Which of 12 crystals of three elements has a band gap of 1.7 eV within 0.2 eV? To answer this, candidates were calculated one after another using HSE03 as implemented in the unnamed code. The structures employed here were taken from earlier relaxations performed with PBEsol.

The table below lists the candidates together with their mean atomic mass, which is known in advance.

| candidate | mean atomic mass (u) |
|---|---|
| Sc3InN4 (I4/mmm) | 38.2 |
| TaAlO4 (C2/m) | 45.3 |
| Mn3CdGe2 (P6/mmm) | 70.4 |
| HgSO4 (Pmn2_1) | 49.4 |
| SiGe5N8 (Pm) | 35.9 |
| ZrHfS4 (Pc) | 66.3 |
| Sc3AlN4 (C2/m) | 27.2 |
| Si3CO8 (C2) | 18.7 |
| LiCoO2 (R-3m) | 24.5 |
| MoSiSn (P3_212) | 80.9 |
| Mg5Zn2O7 (C2/m) | 26.0 |
| NbRuO4 (Cmmm) | 43.0 |

The choice of the next candidate draws on earlier results for crystals of three elements, in which a higher mean atomic mass was mostly accompanied by a smaller band gap.

Starting with SiGe5N8, the calculated band gap is 3.8 eV. As the result exceeds the target, we turned to HgSO4, whose mean atomic mass is higher (49.4 u). The calculated value is 3.0 eV. Joining the last two points by a straight line suggests a mean atomic mass of roughly 71.3 u. We therefore calculated Mn3CdGe2 (70.4 u), the closest of those left, obtaining 0.0 eV. Since the result is too low, a candidate with a lower mean atomic mass was selected, namely ZrHfS4 (66.3 u), which gives 1.6 eV. This crystal meets the requirement, and no further candidates were examined.